### The biaxial strain in the (010) plane at which Si10GeSn (Cm) reaches a given volume per atom

The runs below search for the biaxial strain in the (010) plane that gives Si10GeSn (Cm) a volume per atom of 21.494 Å³, allowing 0.050 Å³ either way. They were done with MACE-MPA-0 in MACE. The settings covered by the runs are -3.6, -2.4, -1.2 and 0 %. No other settings can be checked with this data.

The first run, at 0 %, gives 21.799 Å³.

We know that stretching a crystal usually gives it more volume. With the value so far too high, the next run is placed at -2.4 %. It gives 21.142 Å³.

A straight line through the last two runs reaches the target at about -1.1 %. The nearest available setting is -1.2 %, which gives 21.462 Å³.

This is within the tolerance, and the search ends after three runs.